The goal is an ionisation energy of 5.8 eV, within 0.1 eV. The candidates are 10 sheets that contain antimony. We compute them one by one using rev-vdW-DF2 in VASP 6.6.1. From earlier calculations, we already know the mean nearest-neighbour distance of each candidate. Here they are.

| candidate | form | mean nearest-neighbour distance (Å) |
|---|---|---|
| Sb2Te2Se | 2 layers | 2.953 |
| PbSb2Te4 | 2 layers | 3.102 |
| Sb2Se3 | 2 layers | 2.686 |
| Sb4Te3Se3 | 2 layers | 2.909 |
| GeSb2Te4 | 2 layers | 2.986 |
| Ge3Sb2O9 | 2 layers | 1.793 |
| SbAsO4 | 2 layers | 1.773 |
| BiSb3Te2Se4 | 2 layers | 2.873 |
| Bi2Sb2Te5Se | 3 layers | 3.044 |
| Bi3SbTe6 | 2 layers | 3.081 |

We can lean on earlier results for sheets that contain antimony. In those, the ionisation energy is mostly lower where the mean nearest-neighbour distance is larger. So we pick candidates with that in mind. Take BiSb3Te2Se4 first. It gives 5.5 eV. We fell short. So we pick Sb2Se3, which has a smaller mean nearest-neighbour distance of 2.686 Å. The result is 5.2 eV. With Sb2Se3, we got further from the target. The rule of thumb did not hold here. The mean nearest-neighbour distance clearly is not the whole story. We fell short. So we pick Ge3Sb2O9, which has a smaller mean nearest-neighbour distance of 1.793 Å. The result is 5.8 eV. That result falls inside the tolerance. The search ends here with this crystal, after three runs.